Goal: an electron–phonon coupling constant of 0.678 (within 0.010) for Zn (hcp), to be reached by adjusting the biaxial strain in the (0001) plane. All runs used r2SCAN in the unnamed plane-wave code. Only the settings -1, 0, +1 and +2 % were available for runs.

Started at +2 %. Result: 0.585. The first run had used a setting at one end of the range, and its result was too low. Only settings on one side were left, so +1 % came next. It gave 0.683. That met the target within the tolerance. The search was closed after two runs.